## Screening crystals that contain tin by shear modulus

MACE-MPA-0 calculations in MACE are run on 11 crystals that contain tin, one at a time, until one shows a shear modulus of 17.62 GPa within 1.00 GPa. Earlier calculations give the mean nearest-neighbour distance of each candidate:

\begin{tabular}{lrr}
\hline
candidate & structure & mean nearest-neighbour distance (Å) \\
\hline
Ni3Cu2Sn2 & C2/m & 2.48 \\
NiCuSn & I4mm & 2.61 \\
AlInSn2O6 & R3 & 2.02 \\
Ba4TiRuSn2O12 & I4/mmm & 2.20 \\
Ag2PdSn & Pm & 2.85 \\
Si11Sn3C2 & Cm & 2.20 \\
Sn7Se5S2 & R-3m & 2.98 \\
Si2GeSnC & Cm & 2.09 \\
HfSn3Se4S4 & R-3m & 2.64 \\
Cu5PtSn6 & C2/m & 2.63 \\
InAgSn2 & P-6m2 & 2.94 \\
\hline
\end{tabular}

Earlier results for crystals that contain tin show that those with a larger mean nearest-neighbour distance mostly have a lower shear modulus. This guides the choice. The search starts with Si11Sn3C2, which yields 28.38 GPa. To bring the value down, the next choice has a larger mean nearest-neighbour distance: Ni3Cu2Sn2, with 2.48 Å, giving 17.82 GPa. The result meets the target, so this crystal ends the search.